We sought, among 9 crystals that contain gallium, one with a band gap of 1.43 eV, within 0.06 eV. The band gap was calculated for one candidate at a time, using PBEsol in GPAW. Structural relaxation had been carried out beforehand with PBE. Already known for all candidates, the mean atomic mass is shown below.

```
candidate     structure  mean atomic mass (u)
Al2GaP3            P3m1                    36
Ga2SbAs           P-4m2                    84
AlGa2As3             R3                    65
AlGa2P3            P3m1                    43
Al3GaIn2P2N4         P1                    42
GaBiO3             C2/m                    65
Ga3Sb2As           P3m1                    88
Sc2GaBi3          P-6m2                   131
AlGa6InN8            Pm                    42
```

The choice of the next candidate was based on earlier results for crystals that contain gallium, in which a higher mean atomic mass mostly accompanies a smaller band gap.

The first candidate, Al3GaIn2P2N4, gives a band gap of 1.33 eV. Being too low, the value calls for a lower mean atomic mass. For Al2GaP3, with 36 u, the result is 1.47 eV. Accordingly, this is the crystal being sought, found after two runs.